### Selection of crystals of space group P-3m1 by mean nearest-neighbour distance

The task is to identify which of 9 crystals of space group P-3m1 has a mean nearest-neighbour distance of 1.91 Å, within 0.04 Å. The mean nearest-neighbour distance is calculated for one candidate at a time with r2SCAN in the unnamed code.

Known values of the mean atomic mass for the candidates are as follows.

\begin{tabular}{lr}
\hline
candidate & mean atomic mass (u) \\
\hline
La2S3 & 74.8 \\
LaYAl2O6 & 37.8 \\
LaAl2Sb2 & 87.3 \\
YScAl2O6 & 28.4 \\
CuAu3Sn4 & 141.2 \\
TiMo2N3 & 47.0 \\
AgPtBi2 & 180.2 \\
Ge2Sn & 88.0 \\
HfPdTe4 & 132.6 \\
\hline
\end{tabular}

The selection relies on a trend seen in earlier results for crystals of space group P-3m1: those with a higher mean atomic mass mostly have a larger mean nearest-neighbour distance.

1. For La2S3, the first candidate, the calculated mean nearest-neighbour distance is 2.88 Å.
2. With the result too high, a candidate with a lower mean atomic mass is selected, namely YScAl2O6 at 28.4 u. It yields 1.92 Å.

This crystal matches the target of 1.91 Å within the tolerance. The search ends after two runs.